### The pressure that gives VZn3 (Cu3Au type) a chosen maximum zone-centre phonon frequency without LO shift

This entry finds the pressure at which the maximum zone-centre phonon frequency without LO shift of VZn3 (Cu3Au type) reaches 302.4 cm⁻¹, within 1.0 cm⁻¹. Calculations with LDA in GPAW 26.7.0 supply each value. Runs are possible at 0, 2, 4 and 8 GPa only.

A first run at 0 GPa returns 288.2 cm⁻¹.

The first result, from a setting at the end of the range, lies below the target. The remaining settings all lie on one side, and the search picks 4 GPa from them. This run returns 301.9 cm⁻¹. The value falls within the tolerance of the target, which ends the search.